We searched 15 films that contain bismuth for one with an ionisation energy of 5.62 eV, to within 0.20 eV. Candidates were calculated one after the other with HSE06@PBE in GPAW 26.7.0. We did not relax the structures again. They had already been relaxed with r2SCAN. Earlier calculations give the band gap of every candidate. These values are collected in the table below.

| candidate | crystal structure | film | band gap (eV) |
|---|---|---|---|
| CdBiS2Br(100) | C2/m | 6.6 Å | 1.78 |
| KBiS2(10-10) | R-3m | 7.2 Å | 1.05 |
| SrBi2O6(11-20) | P-31m | 8.4 Å | 2.30 |
| Li9Bi2Sb(001) | Immm | 14.0 Å | 1.28 |
| BiSI(010) | Pnma | 8.3 Å | 2.93 |
| NaBiF4(11-20) | R-3m | 6.0 Å | 5.19 |
| CaZnBiF(100) | P4/nmm | 8.4 Å | 0.55 |
| NaBiS2(11-20) | R-3m | 16.3 Å | 2.26 |
| Ca4Bi2O(100) | I4/mmm | 9.4 Å | 0.65 |
| Na3BiO4(100) | I-42m | 13.1 Å | 2.35 |
| BiPO4(001) | Cmcm | 3.6 Å | 4.60 |
| NaBiF6(001) | Fm-3m | 8.6 Å | 5.41 |
| BiSeI(010) | Pnma | 4.2 Å | 2.85 |
| KMgBi(100) | P4/nmm | 7.3 Å | 0.84 |
| Bi2SeO2(101) | I4/mmm | 3.7 Å | 2.37 |

The choice is guided by earlier results for films that contain bismuth: those with a larger band gap mostly also have a higher ionisation energy.

For the first candidate, BiSI(010), the calculation yields an ionisation energy of 6.64 eV. This is above the target, so we turned to NaBiS2(11-20), whose band gap of 2.26 eV is smaller. Its result is 5.28 eV. The linear estimate based on the last two results is a band gap of about 2.43 eV. We therefore calculated Bi2SeO2(101), whose band gap of 2.37 eV is the closest among those left, and obtained 5.60 eV. This crystal therefore meets the requirement, and no further candidates need to be calculated.